This section describes how I searched for the share of In replaced by Pb at which the lattice parameter a of In2AsP (P-4m2) equals 4.250 Å within 0.004 Å, with calculations at the PBEsol level in Quantum ESPRESSO. Only 0, 6.25, 12.5 and 25 % can be used as settings.

I started at 25 %, which gives 4.316 Å. First run: an extreme setting, and the value is too high. There is nothing further out in that direction, so the search moves the other way. 12.5 % gives 4.268 Å. A linear estimate from the last two points gives about 7.8 %, so I chose the nearest available setting, 6.25 %. This yields 4.249 Å. That is close enough to the target of 4.250 Å, and no further runs were needed.